### A search of crystals that contain cadmium for a target Young's modulus

This section shows how to search a set of 15 crystals that contain cadmium for a Young's modulus of 182.58 GPa, within 4.00 GPa. The Young's modulus of each candidate is calculated in turn with SevenNet-0 in SevenNet. We start from earlier calculations, which provide the formation energy of each candidate. The following table summarizes them.

\begin{tabular}{lrr}
\hline
candidate & structure & formation energy (eV/atom) \\
\hline
Cs2CdPbBr3Cl3 & Pmmm & -1.4813 \\
Mg3Zn4CdO8 & Pm & -1.8567 \\
Zn2Cd2SeS3 & P3m1 & -0.6765 \\
Cd6TeSeS4 & P3m1 & -0.5935 \\
Sc2Cd3O6 & R3m & -2.1112 \\
Cd2Ge2N3Cl3 & R3 & -0.2121 \\
MgZn3CdO5 & Cm & -1.6059 \\
Cd2Pb3Se5 & C2/m & -0.5337 \\
CdO & rock salt & -1.0451 \\
CdPbO3 & R-3 & -0.9934 \\
Mg2ZnCd3S6 & P2/m & -0.7814 \\
Mg2ZnCd3O6 & Cm & -1.6328 \\
ZnAl4CdO8 & F-43m & -2.5460 \\
CdO & zinc blende & -1.0297 \\
Cd2TeS & P3m1 & -0.5257 \\
\hline
\end{tabular}

To choose among the candidates, we can draw on earlier results for crystals that contain cadmium. In these, crystals with a higher formation energy mostly have a lower Young's modulus.

We begin with Sc2Cd3O6. Its Young's modulus comes out as 76.04 GPa. The result lies below the target. We therefore turn to ZnAl4CdO8, which has a lower formation energy of −2.5460 eV/atom, and obtain 179.85 GPa. This crystal therefore meets the target of 182.58 GPa, and the search is complete. It took two runs.